I look for the strain along [001] under uniaxial stress that gives Ga3P2N (Cmc2_1) a volume per atom of 16.84 Å³, within 0.01 Å³. Method: PBEsol, run in VASP. I can only run the calculation at 0, +0.8, +1.6 and +2.4 %.

The first run, at 0 %, gives 16.66 Å³. Current result: too low. Because stretching a crystal usually gives it more volume, the next setting is +0.8 %. It gives 16.75 Å³.

The last two points, joined by a straight line, put the target near +1.60 %. Closest available: +1.6 %. It gives 16.84 Å³. That is within the tolerance, so I stop here.